Dependence of the lattice parameter c of SnSbF (P-6m2) on pressure

The pressure required for SnSbF (P-6m2) to have a lattice parameter c of 3.30 Å, within a tolerance of 0.01 Å, is found through a series of PBE+D3(BJ) calculations in VASP. Calculations are available only at the settings 0, 2, 4 and 8 GPa.

The opening run is made at 0 GPa and gives 3.42 Å. It is known that pressure usually shortens the lattice parameters. As the result so far is too high, the search moves to 2 GPa, where the value is 3.39 Å.

By a linear estimate through the last two points, the target lies at about 8.0 GPa. The next run therefore uses 8 GPa and gives 3.30 Å. This satisfies the tolerance, which concludes the search.